Finding the biaxial strain in the (010) plane that gives ZnCd2C3N6 (C2/m) a chosen density

We want to know at which biaxial strain in the (010) plane the density of ZnCd2C3N6 (C2/m) reaches 4.470 g/cm³, within 0.007 g/cm³. We answer this with optPBE-vdW calculations in VASP 6.6.1. Runs are available at -1, 0, +1 and +2 % and at no other settings.

The search opens with a run at 0 %, which gives 4.433 g/cm³. The value obtained so far is too low. Since stretching a crystal usually lowers its density, the next run uses -1 %, which gives 4.474 g/cm³. With this result inside the tolerance, we stop after two runs.